Using VASP with rev-vdW-DF2, we search for the strain along [110] under uniaxial stress that gives Fe2PCl (P4mm) a volume per atom of 16.84 Å³, accepting any result within 0.02 Å³ of this value. Within the present set of calculations, the setting can take only the values -2, -1, 0, +1 and +2 %, and values in between are not accessible.

The search opens with a run at 0 %, which gives 16.74 Å³.

As the current result is too low and stretching a crystal usually gives it more volume, the search continues on the side this indicates, with +2 %. That run gives 16.96 Å³.

From a straight line through the last two points, the target should lie at about +0.9 %. The closest setting that can be used is +1 %, which yields 16.85 Å³.

The result therefore agrees with the target of 16.84 Å³ within the tolerance, and no further runs are needed.